## Hf5GaSn3 (P6_3/mcm): solving for the strain along [1-100] under uniaxial stress at a given mean nearest-neighbour distance

Question: at which strain along [1-100] under uniaxial stress does the mean nearest-neighbour distance of Hf5GaSn3 (P6_3/mcm) reach 2.8162 Å, within 0.0007 Å? We answer it with calculations using PBEsol in the unnamed plane-wave code. The available settings are -1.5, -1, -0.5 and 0 %. There are no runs at any other setting.

The first calculation, at 0 %, yields 2.8178 Å. Current value: too high. The physics says that stretching a crystal usually moves its atoms apart, so the next setting is -0.5 %, and it yields 2.8142 Å. So the target of 2.8162 Å is bracketed by the neighbours -0.5 % and 0 %, yet both fall outside the tolerance. That ends the search with no setting found. 0 % is closest, giving 2.8178 Å. On a straight line between the two, the target would sit at about -0.22 %.